Selection of a crystal with a chosen minimum direct gap from crystals that contain potassium

Candidates from a set of 11 crystals that contain potassium are calculated in turn, with HSE06 in VASP, until one has a minimum direct gap within 0.10 eV of 6.00 eV. The geometries come from an earlier relaxation with PBEsol.

The mean atomic mass of each candidate is already known and is listed below.

| candidate | structure | mean atomic mass (u) |
|---|---|---|
| KCaCO3F | P-6m2 | 22.60 |
| KLiTa2O6 | R3 | 50.39 |
| KHS | Pmc2_1 | 24.06 |
| KAg2AsO4 | I-42m | 49.22 |
| K2LiVS4 | Fddd | 33.04 |
| KMgH3 | cubic perovskite | 13.29 |
| K2TaAsO6 | Fm-3m | 43.01 |
| KTlO | C2/m | 86.49 |
| KAgH2O2 | Pm | 30.16 |
| KScTi2O6 | I-42m | 27.58 |
| KMgBi | P4/nmm | 90.79 |

In earlier results for crystals that contain potassium, the mean atomic mass and the minimum direct gap mostly move in opposite directions: a higher mean atomic mass comes with a smaller minimum direct gap. The search uses this.

1. The search starts with KAg2AsO4, which gives 2.67 eV.
2. Since the value is too low, the search moves to a lower mean atomic mass. KMgH3, with 13.29 u, gives 5.95 eV.

This crystal is the one sought, and the search ends.